At what pressure does the lattice parameter c of CaHf2PbO6 (Amm2) reach 7.959 Å, within 0.020 Å? Calculations with MACE-MPA-0 in MACE are used to answer this. Only the settings 0, 2.5, 5 and 10 GPa may be used for the runs.

The initial run is made at 5 GPa and gives 8.070 Å. It is known that pressure usually shortens the lattice parameters. With the current value too high, the appropriate next setting is therefore 10 GPa, giving 7.971 Å. That result lies within the tolerance, and the search is complete.